A target density among crystals that contain cobalt

The task is to find, among 10 crystals that contain cobalt, a crystal whose density is 7.6 g/cm³ to within 0.3 g/cm³. I run PBE calculations in VASP for one candidate after another.

I do not need to calculate the mean atomic mass. It is known for all candidates and listed here.

| candidate | structure | mean atomic mass (u) |
|---|---|---|
| Mg2CdCo3O6 | P3m1 | 36.2 |
| TiCoSi3Ge | C2 | 43.9 |
| CoNiRu2 | P-6m2 | 79.9 |
| Ti4Co3Ni5Sn4 | P-43m | 71.0 |
| MnFe4Co3 | Cmm2 | 56.9 |
| CoCuHg2 | P4/mmm | 130.9 |
| CoCuPt | I4mm | 105.9 |
| LiZrNbCo | Pmm2 | 62.5 |
| Co3RhSi4 | R3 | 49.0 |
| Fe3CoNiPd | P4mm | 65.3 |

Within crystals that contain cobalt, the earlier data show that a higher mean atomic mass usually means a higher density. This guides which crystal I look at next.

For Mg2CdCo3O6, the first crystal I calculate, the result is 5.9 g/cm³.

The value falls short of the target, so I move to Co3RhSi4, whose mean atomic mass of 49.0 u is higher. The calculation gives 7.1 g/cm³.

A straight line through the last two results puts the target at a mean atomic mass of about 54.3 u. Of the crystals left, MnFe4Co3 comes nearest, with 56.9 u, and it gives 8.3 g/cm³.

The search ends without a match. The rule that guided it, together with the results so far, places the wanted mean atomic mass between 49.0 u and 56.9 u, and I have no untried candidate in that interval. Of the crystals I computed, Co3RhSi4 came closest at 7.1 g/cm³.